The question now is at which number of layers the band gap of LiHO (P4/nmm) reaches 5.62 eV, to within 0.01 eV. I answer it with HSE06@PBE calculations in GPAW 26.7.0. These values rest on structures that had already been relaxed, using r2SCAN+D3(BJ) rather than the present method. I can only run the calculation at 1, 2, 3 and 4 layers, so I will restrict the search to these settings.

To start, I take 2 layers and get 5.56 eV. This falls short of the target. To see which way the value moves, I add a run at 3 layers and get 5.53 eV. The value moved the wrong way. I try 1 layer, on the opposite side, and obtain 5.62 eV. This is close enough to the target of 5.62 eV, and the search ends after three runs.

All the runs I went through are set out below in the order in which they were done.

| layers | band gap (eV) |
|---|---|
| 2 | 5.56 |
| 3 | 5.53 |
| 1 | 5.62 |